This section looks for the biaxial strain in its plane that gives GaTe (single layer) an electron affinity of 3.81 eV, allowing a tolerance of 0.01 eV. The calculations were carried out with r2SCAN in VASP. It should be said that runs could only be carried out at -2, -1, 0, +1 and +2 %, and no intermediate settings were considered.

The first run, at 0 %, gives 3.71 eV.

As the value is too low and the right direction is not yet known, the next run was at +2 %. It gives 3.80 eV.

The result is within the tolerance of the target, so the search finished after two runs.